At which share of Al replaced by Sn does the maximum zone-centre vibration frequency of Al2Cu (I4/mcm) reach 287.33 cm⁻¹, within 10.00 cm⁻¹? We answered this with calculations using r2SCAN in the unnamed plane-wave code. The available runs are restricted to 0, 25, 50, 75 and 100 %, and intermediate settings were not computed.

The first run, at 100 %, gives 133.93 cm⁻¹. With the first run at an extreme setting giving too low a value, there was only one way to go, and 75 % was run next, giving 178.77 cm⁻¹. The last two runs, joined by a straight line, suggest roughly 14 %, and the nearest setting we could use, 25 %, yields 284.44 cm⁻¹. That settles it: 25 % gives 284.44 cm⁻¹, which meets the target.

All of these runs are collected in the following table in the order in which they were carried out.

```
share replaced (%)  max. vibration at Γ (cm⁻¹)
100                                     133.93
75                                      178.77
25                                      284.44
```